This section shows how the biaxial strain in the (0001) plane needed for an in-plane stress of 1.121 GPa in Ga2Ge2Te5 (P-3m1) can be found by calculation. We accept a deviation of 0.100 GPa and use rev-vdW-DF2 in VASP. Only the settings -2.4, -1.2, +1.2 and +2.4 % are available for the calculations.

We begin at -1.2 % and obtain -0.968 GPa. The current value is too low. From physics we expect the following: more stretching needs more tensile stress. Following this, we continue with +2.4 % and obtain 1.490 GPa. Since the results at -1.2 % and +2.4 % enclose the target, the next run is at +1.2 %, between the two. The result is 0.789 GPa. No available setting gives a result within the tolerance. The neighbouring settings +1.2 % and +2.4 % give results on either side of the target of 1.121 GPa, yet both miss it. Of these, +1.2 % comes closest, with 0.789 GPa. Interpolating linearly between them, we would expect the target at about +1.8 %.